The band gap of Li2GeS3 (Cc) depends on the share of S replaced by Se. Which share of S replaced by Se gives 2.002 eV, within 0.010 eV? r2SCAN calculations in the unnamed code are used to find out. Structures were relaxed with PBE before these calculations. Runs are available only at 0, 33.3, 66.7, 83.3 and 100 %.

First run: 66.7 %, giving 2.041 eV. The result is too high. One point does not give a direction. So the next run is at 100 %, giving 1.943 eV. A linear estimate from the last two runs puts the target at about 80 %. The next run is at 83.3 %, the nearest setting. Result: 2.008 eV. This meets the target of 2.002 eV. No further runs.